Among 10 crystals of space group Cm that contain phosphorus, one with a Debye temperature of 343 K within 6 K is sought. MACE-MPA-0 calculations in MACE treat one candidate at a time.

The table lists the mean nearest-neighbour distance of every candidate, taken from earlier calculations.

| candidate | mean nearest-neighbour distance (Å) |
|---|---|
| Ga12BiSb4AsP6 | 2.4533 |
| Al2Ga3AsP4 | 2.3888 |
| Al6Ga2As7P | 2.4529 |
| Al8In2SbAs4P5 | 2.4294 |
| Al2Ga4Sb3P3 | 2.4623 |
| Al6PN5 | 1.9470 |
| WMoSbAsP2 | 2.4579 |
| Al2Ga4SbAs2P3 | 2.4269 |
| In12BiSb4AsP6 | 2.6464 |
| Al12BiSb4AsP6 | 2.4465 |

Within crystals of space group Cm that contain phosphorus, earlier data link a larger mean nearest-neighbour distance with a lower Debye temperature in most cases. This guides the choice, and the rule is not applied beyond crystals of space group Cm that contain phosphorus.

1. The first candidate is Ga12BiSb4AsP6, with a Debye temperature of 265 K.
2. Too low: the search moves to a smaller mean nearest-neighbour distance, choosing Al2Ga4SbAs2P3 (2.4269 Å). The result is 342 K.

This crystal is the one that was looked for. No further candidates are checked.